# Tuning the strain normal to the plane of ThGeO4 (I4_1/a) by biaxial strain in the (001) plane

Using the unnamed code with PBEsol, runs at several values of the biaxial strain in the (001) plane are made until the strain normal to the plane of ThGeO4 (I4_1/a) is within 0.2 % of 0.8 %. Runs are available only at the following settings: -1.5, -0.75, +0.75 and +1.5 %.

The first calculation is done at +0.75 % and comes out at −0.8 %. At this point the value is too low. We know that a crystal that is stretched in a plane usually gets thinner across it. Following that, the next choice is −0.75 %, and the result is 0.8 %. That falls within the tolerance, which completes the search in two runs.